I ran PBEsol in VASP 6.6.1 to find the strain along [100] under uniaxial stress at which Sr4Fe3MoO12 (P4/mmm) reaches a density of 5.758 g/cm³. The tolerance was 0.008 g/cm³. The settings available to me are -3, -1.5, 0, +1.5 and +3 %, and nothing in between.

The first run, at 0 %, gives 5.850 g/cm³.

Right now the value is too high. Since stretching a crystal usually lowers its density, I moved to +1.5 %. The value there is 5.808 g/cm³.

A straight line through the last two runs reaches the target at about +3.3 %. The nearest available setting is +3 %, which gives 5.763 g/cm³.

That is within the tolerance, so the search stops here.